### Dependence of the density of YC2 (I4/mmm) on strain along [001] under uniaxial stress

The question is at which strain along [001] under uniaxial stress the density of YC2 (I4/mmm) reaches 4.69 g/cm³, within 0.01 g/cm³. Calculations with PBEsol in the unnamed plane-wave code answer it. Calculations are available only at -3, -2, -1 and 0 %, so the answer must be chosen from these settings.

The first run, at -2 %, gives 4.72 g/cm³. Because stretching a crystal usually lowers its density, a value that is too high calls for a move to -1 %. That setting gives 4.68 g/cm³. The result is within the tolerance, which ends the search after two runs. An interpolation between runs gives about -1.25 % as the setting for exactly 4.69 g/cm³.